### Target formation energy among crystals of space group P4/mmm

The question here is which of 12 crystals of space group P4/mmm has a formation energy of -0.62 eV/atom, to within 0.10 eV/atom. We calculate the formation energy for one candidate at a time with r2SCAN in GPAW.

The table below gives the mean atomic mass of each candidate, which is already known.

| candidate | mean atomic mass (u) |
|---|---|
| TaNbAl6 | 54.47 |
| BaTaPO2 | 76.25 |
| Ca2SO | 32.05 |
| Mg3Ag2P2S | 47.83 |
| InAgRe2 | 148.78 |
| MgCdS2 | 50.21 |
| SnPb | 162.95 |
| Cs2SrV4O12 | 39.43 |
| La2HfPbO6 | 75.95 |
| Mn2TeSe | 79.11 |
| Zn3PtTeSe3 | 94.47 |
| TaNbRu2 | 119.00 |

In earlier work on crystals of space group P4/mmm, the formation energy has generally been higher where the mean atomic mass is higher, so we pick candidates with that in mind. We start with TaNbAl6, which gives -0.43 eV/atom. Since the value is too high, a crystal with a lower mean atomic mass comes next. That is Mg3Ag2P2S, at 47.83 u, and it yields -0.57 eV/atom. That matches the target of -0.62 eV/atom, and the search stops after two runs.